Using PBE in SIESTA, the minimum direct gap is calculated for candidates from 8 films that contain tantalum in turn until one lies within 0.060 eV of 3.848 eV. Earlier calculations give the mean nearest-neighbour distance for every candidate, as shown in the following table.

| candidate | crystal structure | film | mean nearest-neighbour distance (Å) |
|---|---|---|---|
| TaAlO4(001) | C2/m | 6.2 Å | 1.882 |
| Ba2LaTaO6(010) | C2/m | 9.1 Å | 2.171 |
| LiTaO3(11-20) | R3c | 5.1 Å | 1.884 |
| TaInO4(001) | – | 8 Å, O at the surface | 1.946 |
| Ta2O5(010) | Pmmn | 6.5 Å | 1.938 |
| Ta3In3Se4O8(001) | – | 8 Å, Se at the surface | 2.114 |
| Ta2ZnO6(001) | C2 | 5.8 Å | 1.865 |
| BaTa2O6(100) | Pbam | 6.1 Å | 1.999 |

The candidates are films that contain tantalum. For such films that contain tantalum, earlier results link a larger mean nearest-neighbour distance with a smaller minimum direct gap in most cases. The choice relies on this link.

1. The first candidate is TaInO4(001), with a minimum direct gap of 2.306 eV.
2. The result is too low, so the next candidate has a smaller mean nearest-neighbour distance: Ta2ZnO6(001), at 1.865 Å. It gives 3.868 eV.

The result matches the target of 3.848 eV within the tolerance, so this crystal is the one sought.